Runs with PET-OMAD-S in UPET 0.3.1 are used to locate the strain along [001] under uniaxial stress at which the volume per atom of MgZn4O5 (C2/m) equals 9.68 Å³, within 0.01 Å³. Settings that can be run are limited to 0, +0.75, +1.5 and +2.25 %.

Initial setting 0 %. Result: 9.64 Å³.

Current value: too low. Since stretching a crystal usually gives it more volume, the next setting is +0.75 %. Result: 9.68 Å³.

The target was 9.68 Å³, and this result is within tolerance. Done.